Reaching a set electron affinity in GaSe (single layer) by changing the strain along the line at right angles to a shortest lattice vector under uniaxial stress

The question is at which strain along the line at right angles to a shortest lattice vector under uniaxial stress the electron affinity of GaSe (single layer) reaches 3.92 eV, within 0.02 eV. We answer it with PBE calculations in GPAW. The available runs are at -3, -1.5, 0, +1.5 and +3 % only.

The first calculation is at 0 %, and it gives 4.02 eV. Too high, and with a single point the direction is unclear. A second run at −3 % gives 3.84 eV.

Drawing a line through the last two points puts the target near −1.7 %. We take −1.5 %, the closest option, and get 3.93 eV. That is inside the tolerance. No further runs are needed.